Calculations with PBE in VASP 6.6.1 are used to determine the biaxial strain in the (0001) plane at which K6ZnTe4 (P6_3mc) attains a volume per atom of 40.941 Å³, to within 0.080 Å³. At our disposal are runs at the settings -2, -1, 0, +1 and +2 % and at no others, and it is within this set that the answer has to be found.

The first run, at 0 %, gives 40.246 Å³. It is known that stretching a crystal usually gives it more volume. With the current value too low, this fixes the side on which the search must continue, and the run with +2 % returned 40.961 Å³. This meets the target 40.941 Å³ within the tolerance, which concludes the search after two runs. If one interpolates between the runs, the value of exactly 40.941 Å³ corresponds to about +1.94 %.